**Zr3GeO8 (I-42m): finding the biaxial strain in the (001) plane that gives the wanted strain normal to the plane**

We want the strain normal to the plane of Zr3GeO8 (I-42m) to be -0.4 %, give or take 0.1 %. The setting we change is the biaxial strain in the (001) plane. Each run is a rigid-ion Morse calculation in LAMMPS 22 Jul 2025. Keep the available settings in mind. They are -1.6, -0.8, +0.8 and +1.6 %, and nothing in between.

First run: at -1.6 %, we get 0.8 %.

The last value was too high. Since a crystal that is stretched in a plane usually gets thinner across it, the right move is toward +0.8 %. The result there is -0.3 %.

That is within the tolerance, so the search stops here.